**Searching among crystals that contain germanium for a given band gap**

Which of 11 crystals that contain germanium reaches a band gap of 3.40 eV, within 0.10 eV? To answer this, the band gap is calculated with PBE in GPAW 26.7.0, one candidate after another. Before these calculations were carried out, the crystal structures had been relaxed with a different method, PBEsol. The table below lists the candidates together with their mean atomic mass, which is already known.

```
candidate    structure  mean atomic mass (u)
NiIr3Si2Ge2         Pm                 104.6
SiGe5N8            I-4                  35.9
CoNi3Ge4            Pm                  65.7
SiGeSn2O6           R3                  43.4
Ti2GePbO6       P4/mmm                  47.2
La2Ru6SiGe3      P-6m2                  94.2
GeO2          P4_32_12                  34.9
Si2GeS6             C2                  35.7
Ti4Co7Ge6        Im-3m                  61.2
Ti3Co3SiGe2        P-6                  54.9
SiGe2CN4O2          P1                  27.3
```

The choice of candidates is guided by earlier results for crystals that contain germanium, in which the band gap is mostly smaller where the mean atomic mass is higher.

The first crystal calculated is Si2GeS6, which gives 1.76 eV. With the value too low, the next choice is SiGe2CN4O2, which has a lower mean atomic mass of 27.3 u and gives 3.49 eV. This crystal is therefore the one that was sought, and the search ends here.